We look for the share of S replaced by Se that brings the formation energy of ZrS2 (P2_1/c) to -1.6433 eV/atom, with a tolerance of 0.0100 eV/atom, using r2SCAN calculations in the unnamed code. The set of available settings is limited to 0, 37.5, 62.5, 75 and 100 %.

The first run, at 62.5 %, gives -1.5678 eV/atom. This is too high. With only one run it is not clear which way to go, so a second run is made at 0 %. It gives -1.7728 eV/atom. A straight line through the last two runs reaches the target at about 39 %. The nearest available setting is 37.5 %, which gives -1.6431 eV/atom. The target of -1.6433 eV/atom is met within the tolerance, and the search ends here.